Calculations with HSE06@PBE in GPAW were used to find the pressure at which Ag6AsPS6 (R3) attains a band gap of 1.813 eV, within 0.007 eV. The structures used had been relaxed beforehand with r2SCAN. Only the values 0, 0.5, 1 and 1.5 GPa can be sampled in the calculations.

The calculation at 0 GPa, the first of the series, gave 1.947 eV. Since the first run, at the outermost setting, gave too high a value, only one direction was left open. Accordingly, 0.5 GPa was examined next, and 1.901 eV was obtained. A straight line through the last two runs reaches the target at about 1.46 GPa. The nearest available setting, 1.5 GPa, gave 1.816 eV. This lies within the tolerance, and the search was ended after three runs.